Problem: find one of 8 crystals of space group R-3m with a bulk modulus of 111.13 GPa, allowing 8.00 GPa. Calculations use PET-OMAD-S in UPET, one candidate at a time. Earlier calculations give the following values of volume per atom for the candidates.

```json
[
  {"candidate": "RbLuTe2", "volume per atom (Å³)": 35.20},
  {"candidate": "Ni3O2", "volume per atom (Å³)": 10.85},
  {"candidate": "MgZnO2", "volume per atom (Å³)": 9.54},
  {"candidate": "B6Bi", "volume per atom (Å³)": 10.58},
  {"candidate": "HfCu", "volume per atom (Å³)": 17.06},
  {"candidate": "ZrHf4N5", "volume per atom (Å³)": 11.45},
  {"candidate": "WMoB4", "volume per atom (Å³)": 9.04},
  {"candidate": "MoSiN2", "volume per atom (Å³)": 8.78}
]
```

The choice is guided by a trend seen in earlier results for crystals of space group R-3m: a larger volume per atom mostly comes with a lower bulk modulus.

We begin with RbLuTe2 and obtain 28.45 GPa. The result is below target, so a smaller volume per atom is called for. HfCu has 17.06 Å³ and comes out at 106.47 GPa. Since this agrees with the target 111.13 GPa, the crystal sought has been found.